Search for a given band gap among crystals that contain silicon

Which of 9 crystals that contain silicon has a band gap of 8.42 eV, within a tolerance of 0.30 eV? To answer this, the band gap is computed for each candidate in turn with HSE06 in Quantum ESPRESSO 7.5. The calculations rest on crystal structures obtained beforehand by relaxation with PBEsol.

For all candidates, the mean atomic mass is available beforehand and appears in the table that follows.

\begin{tabular}{lrr}
\hline
candidate & structure & mean atomic mass (u) \\
\hline
OsSi & P2\_13 & 109 \\
SiCO4 & C222\_1 & 17 \\
TiNiSi & half-Heusler & 45 \\
NaSi2 & P4\_132 & 26 \\
Sr3SiO & Imma & 61 \\
SiO2 & I4\_1/amd & 20 \\
TiSiO4 & C2 & 23 \\
HfTiNi2Si2 & P-4m2 & 67 \\
TiSiO4 & Pmc2\_1 & 23 \\
\hline
\end{tabular}

Prior results for crystals that contain silicon suggest that the band gap is mostly smaller where the mean atomic mass is higher, and the search makes use of this relation.

Starting with TiSiO4 (Pmc2_1), the calculated band gap amounts to 5.48 eV.

As the result is too low, SiCO4 is chosen next, its mean atomic mass of 17 u being lower. It produces 8.54 eV.

This crystal is therefore the one sought, and the search concludes.